Shear modulus of InN (wurtzite) as a function of share of In replaced by Ga

The question is: what share of In replaced by Ga brings the shear modulus of InN (wurtzite) to 107.0 GPa, to within 3.0 GPa? The calculations use PBEsol in VASP. Only the following settings can be used in a run: 0, 25, 50, 75 and 100 %.

At 50 %, the first run gives 74.2 GPa. The value is below the target. With only one run we cannot tell which way to move, so we try 100 %. The result is 107.9 GPa. This result is within the tolerance, and the search ends after two runs.